A transverse speed of sound of 2.90 km/s, within 0.07 km/s, is sought among 13 crystals that contain gallium. The transverse speed of sound of each candidate is obtained separately from a PET-OMat-S calculation in UPET.

Values of the mean nearest-neighbour distance from earlier calculations are available for all candidates and are shown below.

| candidate | structure | mean nearest-neighbour distance (Å) |
|---|---|---|
| GaInO3 | P6_3/mmc | 2.018 |
| GaIn2Sb3 | I-4m2 | 2.794 |
| Sr3GaN3 | P6_3/m | 2.195 |
| Ga2InBi3 | I-4m2 | 2.839 |
| Y2GaN3 | I4/mmm | 2.196 |
| AlGa5Sb3As2P | Pm | 2.512 |
| Ga6P5N | P31m | 2.214 |
| VGaSiC | P3m1 | 2.022 |
| Al3GaInSb5 | Pm | 2.709 |
| LiGaGe | half-Heusler | 2.602 |
| Al3Ga3As5P | P3m1 | 2.458 |
| Li6ZnGa2 | C2/m | 2.606 |
| GaNi2Sb | Pmn2_1 | 2.456 |

Among crystals that contain gallium, a larger mean nearest-neighbour distance has generally gone together with a lower transverse speed of sound in earlier results, which helps to decide which candidate to try.

Starting with LiGaGe, the calculation gives 2.60 km/s. The value is too low, which points to a smaller mean nearest-neighbour distance. The next choice, AlGa5Sb3As2P at 2.512 Å, yields 2.63 km/s. That is too low, so a crystal with a smaller mean nearest-neighbour distance is chosen next: GaNi2Sb, whose mean nearest-neighbour distance is 2.456 Å. It gives 2.03 km/s. The rule of thumb fails for GaNi2Sb, whose result lies further from the target than before. Evidently the mean nearest-neighbour distance is not the only factor, and the search proceeds. Since the result lies below the target, the next candidate should have a smaller mean nearest-neighbour distance. The crystal Sr3GaN3, with 2.195 Å, gives 2.88 km/s. The value is close enough to the target of 2.90 km/s, so the search ends with this crystal.